### Search among crystals of three elements for a crystal with the wanted Debye temperature

Which of 9 crystals of three elements has a Debye temperature of 241 K, within 20 K? We calculate the Debye temperature for one candidate at a time with PET-MAD-S 1.6 in UPET 0.3.1. For each candidate, earlier calculations supply the volume per atom, shown in the table that follows.

\begin{tabular}{lrr}
\hline
candidate & structure & volume per atom (Å³) \\
\hline
V2SiC & R-3m & 11.4 \\
Pb4Se3S & Pmmm & 28.9 \\
Al5P4N & Imm2 & 18.1 \\
Cs2SnF6 & Fm-3m & 21.3 \\
CdPd2Pt & C2/m & 16.0 \\
Sn3TeSe2 & C2/c & 29.2 \\
AlIn2Sb3 & P-3m1 & 26.5 \\
K6HgTe4 & P6\_3mc & 40.2 \\
CaP2C & R-3m & 26.8 \\
\hline
\end{tabular}

Among crystals of three elements, a larger volume per atom mostly goes with a lower Debye temperature, according to earlier results. The search uses this to choose among the candidates.

First, we calculate AlIn2Sb3 and obtain 217 K. This is too low, so the next candidate has a smaller volume per atom: Al5P4N, at 18.1 Å³. It gives 608 K. The result lies above the target. We move to a larger volume per atom and take Cs2SnF6 (21.3 Å³), which yields 243 K. This crystal is the one the search looks for, so the search ends here.